We want the strain along [010] under uniaxial stress at which La3Sc (Imm2) has a uniaxial stress of 1.216 GPa, give or take 0.100 GPa. To find it we run MACE-MPA-0 calculations with MACE. What we have to work with is a fixed set of settings, namely -2.4, -1.2, +1.2 and +2.4 %.

Beginning at -2.4 %, the result is -1.560 GPa. What we have so far is too low. Physics helps here: more stretching needs more tensile stress. Following that, the next setting is -1.2 %, and it gives -0.761 GPa.

Since the last step went the right way without reaching the target, +1.2 % is next, and it gives 0.659 GPa. Following a straight line through the last two results lands us near +2.1 %. Running at the closest setting, +2.4 %, we get 1.225 GPa. That is within the tolerance of the target, so the search stops here.